For CsPbBr3 (Pnma), the question is which biaxial strain in the (001) plane yields a mean nearest-neighbour distance of 3.0615 Å within 0.0020 Å. Calculations with PBEsol, carried out in Quantum ESPRESSO, provide the answer. Calculations are available only at the following settings: -2.4, -1.2, 0, +1.2 and +2.4 %.

The search opens with a run at +2.4 %, which gives 3.0997 Å. The current value is too high, and the physics offers a clear guide here: stretching a crystal usually moves its atoms apart. Following this, the search turns to +1.2 %, where the value is 3.0922 Å.

Fitting a straight line to the last two results gives an estimate of about -3.7 %. The nearest available choice is -2.4 %, where the calculation returns 3.0627 Å. That result is close enough to the target, so no further runs are needed. In total the search took three runs.